Here is how I searched the 8 crystals of the Cu3Au type for one with a maximum zone-centre phonon frequency without LO shift of 239.9 cm⁻¹, to within 5.0 cm⁻¹. Each maximum zone-centre phonon frequency without LO shift was calculated separately with PBEsol in VASP 6.6.1.

The mean atomic mass was known beforehand for all candidates, and I have listed it in the table below.

| candidate | mean atomic mass (u) |
|---|---|
| ZrNi3 | 66.8 |
| PdMo3 | 98.6 |
| AuHg3 | 199.7 |
| Al3Ag | 47.2 |
| Al3Au | 69.5 |
| Mn3Ge | 59.4 |
| Al3Cu | 36.1 |
| Pd3Pb | 131.6 |

Earlier results for crystals of the Cu3Au type show that those with a higher mean atomic mass mostly have a lower maximum zone-centre phonon frequency without LO shift, and I used this to guide the choice.

The first candidate was Al3Cu, with a maximum zone-centre phonon frequency without LO shift of 340.3 cm⁻¹. Being too high, the result pointed to a crystal with a higher mean atomic mass. That was PdMo3, at 98.6 u, with a result of 240.8 cm⁻¹. This is therefore the crystal the search was meant to find, reached after two runs.